The question: which of 9 crystals with the zinc-blende structure has a band gap of 1.58 eV, within 0.20 eV? We calculate the band gap with r2SCANh in VASP, one candidate at a time.

We start from known values. Earlier calculations give the following volumes per atom:

| candidate | volume per atom (Å³) |
|---|---|
| KCl | 43.1 |
| KBr | 50.2 |
| CdSe | 28.9 |
| ZnS | 19.6 |
| GaSb | 28.6 |
| ZnSe | 22.7 |
| RbBr | 57.9 |
| CaSe | 35.3 |
| CdTe | 35.3 |

We can use a trend from earlier results. For crystals with the zinc-blende structure, the band gap is mostly larger where the volume per atom is larger. The first candidate is GaSb, and its band gap comes out as 0.96 eV. Below the target, so we choose CaSe, whose volume per atom of 35.3 Å³ is larger, and obtain 4.22 eV. A linear estimate from the last two results points to a volume per atom of roughly 29.9 Å³. The closest remaining candidate is CdSe, at 28.9 Å³, which gives 1.57 eV. Close enough to 1.58 eV. This crystal is the one we were after.